At which biaxial strain in the (0001) plane does the volume per atom of GaHgSn2O6 (R3) reach 13.11 Å³, within 0.02 Å³? Calculations with CHGNet 0.3.0 in the chgnet package answer this. Runs are available only at 0, +1, +2 and +3 %.

Starting at 0 % gives a value of 12.72 Å³.
It is known that stretching a crystal usually gives it more volume. The value so far being too low, +1 % was chosen next and gave 12.86 Å³.
A linear estimate points to roughly +2.8 %, so the next run is at the nearest setting, +3 %. It gives 13.12 Å³.
This is within the tolerance. The search ends after three runs.

The table below lists all runs described above, in the order in which they were made.

```
strain (%)  volume per atom (Å³)
0                          12.72
1                          12.86
3                          13.12
```